Choosing the strain along [0001] under uniaxial stress that gives Al2GaInP4 (R3m) a wanted mean nearest-neighbour distance

The task is to find the strain along [0001] under uniaxial stress that gives Al2GaInP4 (R3m) a mean nearest-neighbour distance of 2.420 Å. The result may differ from the target by 0.001 Å. Each run uses GFN1-xTB in tblite. The only settings that can be computed are -1.5, -0.75, 0, +0.75 and +1.5 %.

At -0.75 %, the first run gives 2.409 Å. The current value is too low. From physics, stretching a crystal usually moves its atoms apart. The search therefore moves to 0 %. This run gives 2.414 Å. By a linear estimate, the target lies at about +0.90 %. We take the nearest available setting, +0.75 %. The result is 2.420 Å. The result falls inside the tolerance. The search is complete.